## Adjustment of biaxial strain in its plane to a target minimum direct gap in BiSb3Te3S3 (single layer)

For BiSb3Te3S3 (single layer), the biaxial strain in its plane is sought at which the minimum direct gap equals 0.85 eV within a tolerance of 0.01 eV. The calculations use PBE in SIESTA 5.4.2. At settings other than 0, +1.5, +3 and +6 %, no runs could be done.

The search begins at +1.5 %, where the result is 1.05 eV. This value is too high. Since a single run does not indicate in which direction to proceed, a second run is made at +6 %. It gives 0.85 eV. This lies within the tolerance, and the search ends after two runs.